The density of BaTaO3 (cubic perovskite) was calculated with MACE at the MACE-MPA-0 level for several values of the biaxial strain in the (111) plane, until a value of 8.44 g/cm³ was reached within 0.02 g/cm³. No runs are possible at settings other than -2, -1, 0, +1 and +2 %.

A first run at 0 % gave 8.61 g/cm³.

The value obtained so far was too high. Since stretching a crystal usually lowers its density, the search moved to +2 %, which gave 8.44 g/cm³. The deviation from the target of 8.44 g/cm³ is smaller than the tolerance, and the search was stopped at this point.